**A crystal of required ionisation energy, sought among films with (100) faces**

Candidates are drawn from 10 films with (100) faces, and for each in turn the ionisation energy is calculated with HSE06 in VASP. The aim is a value of 6.97 eV, within 0.08 eV. The geometries were taken from an earlier relaxation with r2SCAN.

The band gap of each candidate is known from earlier calculations and is listed below.

```
candidate,crystal structure,film,band gap (eV)
MnSeO3(100),Pnma,6.0 Å,3.828
Al2InSbAs2(100),Imm2,10.5 Å,1.223
Sr2ZrTiO6(100),I4/m,8.4 Å,4.490
GaInSb2(100),Pmn2_1,8.9 Å,1.256
Hg5TeSe4(100),I-4m2,6.6 Å,1.258
ThSO(100),P4/nmm,9.8 Å,2.919
SrCaTi2O6(100),I-42m,8.1 Å,3.913
GaInAs2(100),Pmn2_1,16.5 Å,1.375
Zn2AgBO4(100),I-42m,9.5 Å,2.142
ScTaO4(100),I-4m2,3.9 Å,5.809
```

Earlier results for films with (100) faces show that those with a larger band gap mostly have a higher ionisation energy. This guides the choice of candidate.

For GaInAs2(100), the first candidate, the ionisation energy comes out at 5.26 eV. With the result below the target, MnSeO3(100) follows, having a band gap of 3.828 eV, which is larger. Its result is 6.93 eV. This crystal meets the target within the tolerance and is the one sought, found after two runs.